### Effect of pressure on the band gap of CsLuTi2O6 (Amm2)

At which pressure does the band gap of CsLuTi2O6 (Amm2) reach 2.17 eV, within 0.01 eV? Calculations with AM05 in SIESTA 5.4.2 answer this question. The crystal structures were relaxed with r2SCAN before these calculations. Calculations can only be run at 0, 1.5, 3, 4.5 and 6 GPa.

With the first setting, 0 GPa, the value is 2.42 eV. A value that is too high, from a first run at an extreme setting, leaves settings on one side only. Next in line was 3 GPa, which gave 2.28 eV. The last two runs, joined by a straight line, point to about 5.4 GPa. Taking the nearest setting, 6 GPa, gives 2.17 eV. That is close enough to 2.17 eV, so the search stops after three runs.